Searching crystals of space group Pm for a wanted Young's modulus

The question is which of 12 crystals of space group Pm has a Young's modulus of 189.97 GPa, within 5.00 GPa. The Young's modulus is calculated for one candidate at a time with PET-OMat-S in UPET. For each candidate, the table below lists the volume per atom from earlier calculations.

| candidate | volume per atom (Å³) |
|---|---|
| Co2PdPtGe4 | 15.1 |
| Cs3KAg2As2 | 37.1 |
| Ni4Pd3Si | 12.6 |
| ZrZnAl2N4 | 12.3 |
| NiCu3Sb3As5 | 19.7 |
| PdIrGe | 15.4 |
| Pd2PtIrSi4 | 15.0 |
| Zr3CoNi4Si4 | 14.1 |
| Co3NiSb3As5 | 17.8 |
| CoPd3Pt2Si3 | 14.2 |
| TiCoNi2Ge4 | 14.6 |
| TaNb7C2N2 | 14.1 |

For crystals of space group Pm, those whose volume per atom is larger have mostly had a Young's modulus that is lower, according to earlier results. That guides which candidate comes next.

I start with Ni4Pd3Si, which gives 112.26 GPa.

Below target. The next choice is ZrZnAl2N4, with a smaller volume per atom of 12.3 Å³, giving 190.68 GPa.

With this, the crystal that meets the target of 189.97 GPa is found, and the search ends.